This search finds the biaxial strain in the (001) plane that brings the volume per atom of Re3B (Cmcm) to 12.09 Å³, with a tolerance of 0.01 Å³. All runs were done with PBEsol in VASP 6.6.1. Keep in mind that the calculations are available at -1.5, -1, -0.5 and 0 % and at no other settings.

Starting at -0.5 %, we obtain 12.18 Å³.

The current value is too high, and stretching a crystal usually gives it more volume. This points to -1.5 % as the next setting. The run gives 12.07 Å³.

The target is bracketed by -1.5 % and -0.5 %. A run at -1 %, in between, gives 12.13 Å³.

No setting meets the tolerance. The target of 12.09 Å³ lies between the results for -1.5 % and -1 %, which are neighbours among the available settings, but neither is close enough. The closest is -1.5 %, at 12.07 Å³. A straight line between the two results reaches the target at about -1.33 %.